### Search for a prescribed maximum gap near the Fermi level among point defects in crystals that contain carbon

Which of 12 point defects in crystals that contain carbon has a maximum gap near the Fermi level of 0.39 eV, within 0.09 eV? We calculate the maximum gap near the Fermi level one candidate at a time with r2SCAN+D3(BJ)-ATM in the unnamed code.

Earlier calculations give the distance to the site's neighbours of each candidate:

```
candidate  crystal structure                      defect  mean distance to neighbours (Å)
CN                      Pnnm  Ga-doped, cell of 64 atoms                             1.78
GeC                     P3m1   N-doped, cell of 40 atoms                             2.01
CsCuC2              P4_2/mmc   N-doped, cell of 32 atoms                             1.19
SrB2C2                I4/mcm  Ge-doped, cell of 40 atoms                             1.82
Sc4C3                  I-43d  Sb-doped, cell of 28 atoms                             2.64
Si7SnC8                F-43m                    3.12% As                             2.25
CdCN2                   R-3m   B-doped, cell of 64 atoms                             1.33
CsCSN                   Pnma                    12.5% Sb                             2.07
LaCO                    C2/m   P-doped, cell of 24 atoms                             1.62
SiC                   P6_3mc  Al-doped, cell of 32 atoms                             1.97
Si5GeC4                  I-4  In-doped, cell of 40 atoms                             2.21
CuBC4N4                P-43m   P-doped, cell of 40 atoms                             1.53
```

For point defects in crystals that contain carbon, earlier results link a larger distance to the site's neighbours mostly to a smaller maximum gap near the Fermi level. This guides the selection. The first candidate, In-doped Si5GeC4, gives 1.12 eV. The value is too high. Sb-doped Sc4C3, with a larger distance to the site's neighbours (2.64 Å), gives 0.43 eV. This crystal meets the target of 0.39 eV, ending the search after two runs.